Which crystal should we pick? The candidates are 8 crystals of space group P6_3/mmc that contain tin. The goal is an elastic constant C44 of 25.8 GPa, within 3.0 GPa. We compute the elastic constant C44 of each candidate separately, with PBEsol in the unnamed plane-wave code. Each candidate's volume per atom is known from earlier calculations. The table lists them.

```json
[
  {"candidate": "ZrNi2Sn", "volume per atom (Å³)": 15.56},
  {"candidate": "Zr2SnC", "volume per atom (Å³)": 17.59},
  {"candidate": "MnNiSn", "volume per atom (Å³)": 14.36},
  {"candidate": "V2SnC", "volume per atom (Å³)": 13.15},
  {"candidate": "Pt2Sn3", "volume per atom (Å³)": 21.35},
  {"candidate": "Mg2PtSn", "volume per atom (Å³)": 19.33},
  {"candidate": "Sn", "volume per atom (Å³)": 34.89},
  {"candidate": "Nb2SnC", "volume per atom (Å³)": 15.55}
]
```

We can use a trend seen in crystals of space group P6_3/mmc that contain tin. Those with a larger volume per atom mostly have a lower elastic constant C44.

1. Candidate one is V2SnC, with a result of 98.7 GPa.
2. Above the target, so the next candidate should have a larger volume per atom. Mg2PtSn, at 19.33 Å³, gives 37.3 GPa.
3. Draw a straight line through the last two results. It puts the target at a volume per atom of about 20.49 Å³. Of the candidates left, Pt2Sn3 comes nearest, at 21.35 Å³. It gives 27.5 GPa.

We have found the crystal we were looking for. The search is over.